### Matching a required maximum zone-centre phonon frequency without LO shift across crystals of three elements

Among 11 crystals of three elements, the crystal with a maximum zone-centre phonon frequency without LO shift of 883.30 cm⁻¹, within 30.00 cm⁻¹, was searched for by calculating candidates individually with PET-MAD-S 1.6 in UPET. The candidates and their known mean atomic masses are listed in the table below.

```
candidate,structure,mean atomic mass (u)
Si3Pb3N8,R3,58
Sn3TeSe2,Immm,107
TaSi4C5,Imm2,35
In2GeTe4,I-4m2,116
La5SbN4,C2/m,87
Sn5Se4S,Immm,94
LiIn2Pt,Heusler,108
NbMoAs4,Cm,81
TiMoN2,C2/m,43
Si3GeO8,Cmmm,24
TaNbC2,Imm2,74
```

In previous work on crystals of three elements, crystals with a higher mean atomic mass were found for the most part to have a lower maximum zone-centre phonon frequency without LO shift. This observation informed the order in which candidates were examined. The first candidate, Sn5Se4S, gave a maximum zone-centre phonon frequency without LO shift of 172.58 cm⁻¹. With the result below the target, the search moved to TaSi4C5, whose mean atomic mass is lower at 35 u, and obtained 863.95 cm⁻¹. This crystal thus satisfies the target of 883.30 cm⁻¹ and concludes the search.